At what share of Zn replaced by Cd does Zn4TeSe2S (P-42m) have a density of 5.16 g/cm³, within 0.01 g/cm³? r2SCAN runs in VASP are used to find out. Runs are possible only at 0, 25, 50, 75 and 100 %.

The first run, at 25 %, gives 5.25 g/cm³. Too high so far. With a single point the direction is unknown, so 50 % is tried next, giving 5.33 g/cm³. The last step went the wrong way. Next comes 0 %, on the other side. It gives 5.16 g/cm³. Close enough to 5.16 g/cm³. The search stops after three runs.

The table gives every run, in order of execution.

```
share replaced (%)  density (g/cm³)
25                             5.25
50                             5.33
0                              5.16
```